## Matching a prescribed maximum zone-centre phonon frequency without LO shift within a set of crystals of two elements

I want to find, among 10 crystals of two elements, one with a maximum zone-centre phonon frequency without LO shift of 132.2 cm⁻¹, within 10.0 cm⁻¹. I compute the candidates one after another with PET-OMat-S in UPET.

Known beforehand is the mean atomic mass of each candidate, as listed here:

| candidate | mean atomic mass (u) |
|---|---|
| YSb (rock salt) | 105 |
| NiGe (CsCl type) | 66 |
| CaBi3 (Cu3Au type) | 167 |
| Y3Pt4 (R-3) | 150 |
| MnNi7 (Cmmm) | 58 |
| LaF3 (Pnma) | 49 |
| Si7Sn (Amm2) | 39 |
| TaMo (CsCl type) | 138 |
| Si5Sn (P31m) | 43 |
| MnCo3 (R-3m) | 58 |

Earlier results for crystals of two elements show that those with a higher mean atomic mass mostly have a lower maximum zone-centre phonon frequency without LO shift. I use this to guide the choice of the next candidate. I begin with Si5Sn and obtain a maximum zone-centre phonon frequency without LO shift of 489.7 cm⁻¹. With the result above the target, I go to a higher mean atomic mass and calculate CaBi3 (167 u). It gives 127.3 cm⁻¹. That matches the target of 132.2 cm⁻¹ within the tolerance, and I stop after two runs.